Among 9 crystals that contain germanium, one with a density of 9.57 g/cm³ ± 0.20 g/cm³ is to be found. PBE calculations in Quantum ESPRESSO 7.5 are made for one candidate at a time.

The candidates are listed with their known mean atomic mass.

| candidate | structure | mean atomic mass (u) |
|---|---|---|
| NbIrGe | Pnma | 119.3 |
| SrGe2 | CdI2 type | 77.6 |
| ZrGe2Sn | P3m1 | 88.8 |
| AlMo6Ge | Pm-3 | 84.4 |
| SrPd2Ge2 | I4/mmm | 89.1 |
| MgGeN2 | R-3m | 31.2 |
| ZrTiGe2 | P4/mmm | 71.1 |
| GeSn | Fmmm | 95.7 |
| ZrSi2GeO8 | I-4m2 | 29.0 |

For crystals that contain germanium, earlier results indicate that the density is mostly higher when the mean atomic mass is higher. This trend was applied when selecting candidates.

For ZrSi2GeO8, the first candidate, a density of 4.58 g/cm³ is calculated. With the result below the target, GeSn is calculated next, as its mean atomic mass of 95.7 u is higher. This yields 6.60 g/cm³. The value lies below the target, and a candidate with a higher mean atomic mass is taken: NbIrGe (119.3 u), which gives 12.51 g/cm³. Search outcome: no match. According to the guiding rule and the values computed so far, the wanted crystal should have a mean atomic mass in the range 95.7 u to 119.3 u. No candidate left untested falls within this range. The closest value, 12.51 g/cm³, was given by NbIrGe.